The task is to find the pressure that brings the mean nearest-neighbour distance of HfTiS4 (P-4m2) to 2.423 Å within 0.002 Å. To this end, calculations were performed with PET-MAD-S 1.6 in UPET. The available settings are limited to 0, 4, 8, 12 and 16 GPa, and calculations at intermediate values are not possible.

The initial run was made at 12 GPa and produced 2.407 Å. It is established that pressure usually brings the atoms closer together. Given that the value so far is too low, the next setting to examine is 8 GPa, and its result is 2.417 Å. On a straight-line estimate through the last two results, the target lies at about 5.6 GPa. The next run was therefore made at 4 GPa, the nearest possible setting, and gave 2.427 Å. No setting meets the tolerance. The neighbouring settings 4 GPa and 8 GPa give results on either side of the target of 2.423 Å, but neither lies close enough to it. The closer of the two is 4 GPa, at 2.427 Å. Linear interpolation between the two results places the target at approximately 5.6 GPa.

All of the runs discussed in this section are collected below in chronological order.

| pressure (GPa) | mean nearest-neighbour distance (Å) |
|---|---|
| 12 | 2.407 |
| 8 | 2.417 |
| 4 | 2.427 |